## Search among point defects in crystals that contain cadmium for a target change in volume per atom

The search covers 11 point defects in crystals that contain cadmium. Change in volume per atom is calculated successively with PBEsol in the unnamed code until a value within 0.100 % of −2.420 % is found. The table lists the distance to the site's neighbours of every candidate, taken from earlier calculations.

| candidate | crystal structure | defect | mean distance to neighbours (Å) |
|---|---|---|---|
| Mg2CdSeS2 | Cmc2_1 | Au-doped, cell of 36 atoms | 2.52 |
| CdAg2SnSe2S2 | Fmm2 | O-doped, cell of 32 atoms | 2.24 |
| Mg2Zn3CdO6 | P3m1 | 8.33% Ga | 2.05 |
| In2CdO4 | spinel | 12.5% Ga | 2.04 |
| Zn3CdSeS3 | Cm | 8.33% P | 2.38 |
| Cd2H2BrClO2 | P3m1 | S-doped, cell of 32 atoms | 2.73 |
| ZnCd2Te3 | Imm2 | In-doped, cell of 30 atoms | 2.91 |
| BeCd3S4 | P-43m | As-doped, cell of 32 atoms | 2.23 |
| MgCdSi2As4 | I-4 | Sn-doped, cell of 40 atoms | 2.66 |
| Mg2CdHgTe4 | P3m1 | In-doped, cell of 32 atoms | 2.89 |
| Cd2SeS | P4/mmm | Cl-doped, cell of 32 atoms | 2.89 |

Trend used for selection, valid for point defects in crystals that contain cadmium: a larger distance to the site's neighbours usually goes with a larger change in volume per atom, according to earlier results.

The search starts with Zn3CdSeS3 with 8.33% P, which gives 0.040 %.

The result exceeds the target. The next choice, In2CdO4 with 12.5% Ga, has a smaller distance to the site's neighbours of 2.04 Å and gives −2.352 %.

This crystal is the one that was looked for.